We look for the biaxial strain in the (0001) plane that brings the density of states near the Fermi level of Cs2HfTiBr6 (P-3m1) to 0.257 states/eV per atom, within 0.004 states/eV per atom, using PBE calculations in SIESTA. Runs are possible only at the following settings: -3, -2, -1 and 0 %.

At 0 % the first run gives 0.236 states/eV per atom.

With the first run at the edge of the range already too low, the remaining candidates all lie on one side. The next is −1 %, with 0.257 states/eV per atom.

This lies within the tolerance of the target, so no further run is needed. Total: two runs.